Screening films with (11-20) faces for a given value of surface energy

The surface energy of 10 films with (11-20) faces is calculated one by one with HSE06 in the unnamed plane-wave code until one comes within 0.030 J/m² of 0.611 J/m².

The following table lists the mean nearest-neighbour distance of each candidate, taken from earlier calculations.

```
candidate          crystal structure    film  mean nearest-neighbour distance (Å)
ZnInAsSe(11-20)                  R3m  12.5 Å                               2.4928
BaMg2As2(11-20)                P-3m1   6.7 Å                               2.7596
Ca2SF2(11-20)                  P-3m1   9.7 Å                               2.3855
SnPb3O6(11-20)                   R-3  11.9 Å                               2.0925
Zn2BeTeSe2(11-20)               P3m1   9.9 Å                               2.3415
CsIBr2(11-20)                   R-3m  12.8 Å                               2.9755
In2S3(11-20)                    R-3c   6.6 Å                               2.4906
CaCu2S2(11-20)                 P-3m1  11.5 Å                               2.4215
La2MgMnO6(11-20)                 R-3   5.5 Å                               1.9490
ZrGe2O6(11-20)                 P-31m   9.8 Å                               1.8629
```

Since earlier results for films with (11-20) faces show that those with a larger mean nearest-neighbour distance mostly have a lower surface energy, the mean nearest-neighbour distance of each candidate offered a guide to where its surface energy would lie.

The search starts with ZrGe2O6(11-20), which gives a surface energy of 1.262 J/m². With the value too high, a candidate with a larger mean nearest-neighbour distance follows. In2S3(11-20), whose mean nearest-neighbour distance is 2.4906 Å, gives 0.422 J/m². According to a straight line through the last two results, a mean nearest-neighbour distance of about 2.3494 Å should meet the target. The closest of the remaining crystals is Zn2BeTeSe2(11-20), with 2.3415 Å, which gives 0.373 J/m². The rule of thumb does not hold for Zn2BeTeSe2(11-20), whose result moved away from the target. Other factors besides the mean nearest-neighbour distance play a part, and the search goes on. With the value too low, a candidate with a smaller mean nearest-neighbour distance follows. SnPb3O6(11-20), whose mean nearest-neighbour distance is 2.0925 Å, gives 0.631 J/m². The search ends here, as this crystal is the one that was looked for.